Goal of this workflow: an effective hole mass of 1.955 mₑ (within 0.003 mₑ) for Zr6TiGeO16 (C2), reached by adjusting the biaxial strain in the (001) plane. Each run is a PBE calculation in VASP. The set of settings that can be run is fixed to -3.6, -2.4, -1.2 and 0 %.

To begin, we calculate at -2.4 %. The result is 1.962 mₑ. This is too high. To find out which way the value moves, we make a second run at -3.6 % and get 2.022 mₑ. Since the value moved away from the target, we switch direction and calculate at -1.2 %, which gives 1.955 mₑ. That is close enough to 1.955 mₑ, and the search ends after three runs.